Finding the share of N replaced by O at which ZrNbN2 (Pmma) attains a target density of states near the Fermi level

I searched for the share of N replaced by O at which the calculated density of states near the Fermi level of ZrNbN2 (Pmma) equals 0.36 states/eV per atom within 0.01 states/eV per atom. All runs used WC in FLEUR MaX-R8.1. The structures used here had previously been relaxed with PBEsol. I could run the calculations only at the following settings: 0, 6.25, 12.5 and 25 %.

The starting point was 6.25 %, where the value came out as 0.38 states/eV per atom. The value was too high. Since one run alone does not indicate the direction, a second run followed at 12.5 %, giving 0.36 states/eV per atom. With this value inside the tolerance, I ended the search, having made two runs.